**Bulk modulus search among crystals of four elements**

Task: find which of 11 crystals of four elements has a bulk modulus of 177.3 GPa, within 5.0 GPa. Bulk modulus calculated one candidate at a time with PET-MAD-S 1.6 in UPET. Earlier calculations give the following mean nearest-neighbour distance for the candidates.

```
candidate,structure,mean nearest-neighbour distance (Å)
ZnAg2SiS4,I-4,2.2705
Cd3Hg2Te4S,Cm,2.7245
LuYB4C4,P4/m,1.7443
Zr2Nb2C3N,R-3m,2.2603
Y2PdPtBi2,R3m,2.8841
Sc4Zr2VTe2,Amm2,2.8714
GaCuTeS,Aem2,2.3910
InCuAgAu,P4/mmm,2.7779
Sr2ZrAs4C,C2/m,2.7617
YScInN3,C2/m,2.2694
Co2PdPbO4,P2/m,1.9749
```

Among crystals of four elements, those with a larger mean nearest-neighbour distance have mostly had a lower bulk modulus in earlier results, so the search uses mean nearest-neighbour distance as a guide.

Start with Sc4Zr2VTe2: 70.0 GPa. Below target, so smaller mean nearest-neighbour distance next: Zr2Nb2C3N, mean nearest-neighbour distance 2.2603 Å, gives 235.6 GPa. A line through the last two points gives mean nearest-neighbour distance near 2.4754 Å. GaCuTeS, at 2.3910 Å, is nearest. Result 61.4 GPa. Estimate by straight line: mean nearest-neighbour distance ≈ 2.3040 Å. Next ZnAg2SiS4 (2.2705 Å): 62.7 GPa. To bring the result up, YScInN3 is calculated next, with a smaller mean nearest-neighbour distance of 2.2694 Å. It gives 173.9 GPa. This is the crystal sought. Search closed.